Finding the biaxial strain in the (100) plane that gives SrCuO2 (P4/mmm) a desired mean nearest-neighbour distance

For SrCuO2 (P4/mmm), we searched for the biaxial strain in the (100) plane that brings the mean nearest-neighbour distance to 2.1156 Å, allowing a deviation of 0.0020 Å, using r2SCAN as implemented in the unnamed code. Runs are available at -3.6, -2.4, -1.2 and 0 % and at no other settings.

Beginning at -3.6 %, we find 2.0701 Å. The value so far is too low. Since stretching a crystal usually moves its atoms apart, the next run moved to -1.2 %, which gave 2.1006 Å. A straight line through the last two runs reaches the target at about 0.0 %. The nearest available setting is 0 %, which gives 2.1162 Å. The result falls within the tolerance, so this setting is the one we keep.